Which of 11 crystals that contain scandium has a minimum direct gap of 3.1 eV, within 0.1 eV? We calculate the minimum direct gap one candidate at a time with PBEsol in Quantum ESPRESSO.

For each candidate, the mean nearest-neighbour distance is already known from earlier calculations:

| candidate | mean nearest-neighbour distance (Å) |
|---|---|
| La2ScAlO6 (R-3) | 2.02 |
| Sc4InN5 (Immm) | 2.22 |
| YSc2InN4 (P4mm) | 2.22 |
| Sc6InN7 (R-3m) | 2.24 |
| YScAl2O6 (R32) | 1.93 |
| Y2Sc2InN5 (Immm) | 2.29 |
| LaYSc2O6 (Cm) | 2.09 |
| ScInO3 (R3c) | 2.07 |
| La2ScAlO6 (I4/m) | 2.03 |
| LaScO3 (C2/m) | 2.10 |
| Sc4Cu2AsPSe4 (C222) | 2.48 |

Among crystals that contain scandium, a larger mean nearest-neighbour distance has mostly gone with a smaller minimum direct gap in earlier results. We use this to pick candidates.

The first result, for YScAl2O6, is 4.1 eV.

To bring the value down, the search moves to a larger mean nearest-neighbour distance and takes La2ScAlO6 (I4/m) (2.03 Å), which gives 3.5 eV.

A linear estimate from the last two points suggests a mean nearest-neighbour distance near 2.10 Å. Of those left, LaScO3, at 2.10 Å, comes closest and yields 3.1 eV.

That matches the target of 3.1 eV, so this is the crystal sought.